**Which pressure gives BeAl (WC type) the mean nearest-neighbour distance we want**

So for BeAl (WC type), we're looking for the pressure where the mean nearest-neighbour distance comes out at 2.471 Å, within 0.002 Å. The runs are SevenNet-0, done in SevenNet. We can't pick any setting we like. We can run at 0, 2, 4, 6 and 8 GPa, and only there.

Start with 0 GPa. It comes out at 2.505 Å. The last value was too high. We know pressure usually brings the atoms closer together. That tells us the side to search. 2 GPa is next, and it gives 2.496 Å. A linear estimate from the last two runs says about 7.6 GPa. Closest available is 8 GPa. It gives 2.470 Å. That is inside the tolerance. We end the search after three runs.